The question is which pressure brings the density of Si (diamond) to 2.421 g/cm³, within 0.009 g/cm³. Calculations with PBEsol in Quantum ESPRESSO 7.5 answer it. Runs are possible only at 0, 2, 4, 6 and 8 GPa.

The first run, at 0 GPa, gives 2.328 g/cm³. So far the result is too low. Since pressure raises the density, the next setting is 4 GPa. It gave 2.421 g/cm³. This matches the target within the tolerance. The search ends here.